Identification of a crystal with a given mean nearest-neighbour distance among crystals of space group C222

The question addressed was which of 12 crystals of space group C222 attains a mean nearest-neighbour distance of 1.629 Å, within 0.010 Å. The mean nearest-neighbour distance was calculated successively for single candidates, using rigid-ion Morse with LAMMPS. For all candidates, the mean atomic mass was known beforehand. The values are given below.

| candidate | mean atomic mass (u) |
|---|---|
| ZrSi4GeO12 | 26.01 |
| ZrTi3O8 | 30.23 |
| ZrSi2O6 | 27.04 |
| Ti3SiO8 | 24.97 |
| Ti2GeO6 | 29.37 |
| TiSi2O6 | 22.23 |
| ZrGe2SnO8 | 40.27 |
| Ge2SnO6 | 40.00 |
| Si2GeO6 | 24.98 |
| Zr2GeO6 | 39.01 |
| MgZn5O6 | 37.27 |
| Ti4GeSnO12 | 31.93 |

The selection is guided by earlier results for crystals of space group C222, in which a higher mean atomic mass mostly went with a larger mean nearest-neighbour distance.

The first candidate was ZrGe2SnO8, for which a mean nearest-neighbour distance of 1.911 Å was obtained. A result above the target was obtained, so ZrSi4GeO12 was selected, having a lower mean atomic mass of 26.01 u. The calculation gave 1.632 Å. The target of 1.629 Å is thus met within the tolerance, and the search is concluded after two runs.